## How the shear strain between [010] and [001] controls the mean nearest-neighbour distance of Cu3Ag2PdSn2 (Pm)

Our question concerns Cu3Ag2PdSn2 (Pm): what shear strain between [010] and [001] brings its mean nearest-neighbour distance to 2.7506 Å, give or take 0.0006 Å? To find out, we run PBE calculations in VASP. For this task, the runs have been set up at 0, +1.5, +3 and +4.5 % and at no other settings.

The first calculation, at 0 %, yields 2.7572 Å. Since the first run already sat at an end of the range and came out too high, the search can only move the other way. +1.5 % gives 2.7549 Å. A straight line through the last two runs reaches the target at about +4.3 %. The nearest available setting is +4.5 %, and it gives 2.7455 Å. Fitting a straight line through the last two runs, we expect the target at about +2.9 %, so the next run is at +3 %, the nearest possible setting. It gives 2.7510 Å. Since the value now falls within the tolerance, no further runs are needed, and the search finishes after four runs.